## Matching a wanted formation energy within a set of crystals that contain lutetium

The aim is to find, among 13 crystals that contain lutetium, a crystal whose formation energy is -1.1025 eV/atom to within 0.1000 eV/atom. Candidates are calculated one after another using PBEsol in VASP.

The volume per atom of each candidate is known from earlier calculations and is listed below.

| candidate | volume per atom (Å³) |
|---|---|
| Sr2LuFeO6 (Fm-3m) | 12.5 |
| Lu2TaNbO8 (C2) | 11.7 |
| Lu2AlAs3 (P-6m2) | 21.4 |
| Lu2SO2 (Ima2) | 16.1 |
| LuScAl2O6 (Fm-3m) | 9.5 |
| LuNi2Si2 (I4/mmm) | 14.1 |
| Lu2YAlO6 (P4/mmm) | 13.9 |
| LuScTaNbO8 (P2) | 11.9 |
| LuY2ScO6 (P-6m2) | 13.9 |
| LuBiSb (C2) | 27.0 |
| Lu2AsPO8 (I-4m2) | 11.8 |
| Lu3AlN (Pm-3m) | 19.2 |
| Lu2Si2O7 (P2_1/m) | 12.3 |

Earlier results for crystals that contain lutetium show that those with a larger volume per atom mostly also have a higher formation energy. This relation guides the choice of the next candidate. Calculation begins with Lu2YAlO6, which gives -2.4721 eV/atom. Being too low, the last result points to a larger volume per atom. Lu3AlN, with 19.2 Å³, is calculated next and gives -1.0558 eV/atom. This is the crystal that was sought, and the search ends here.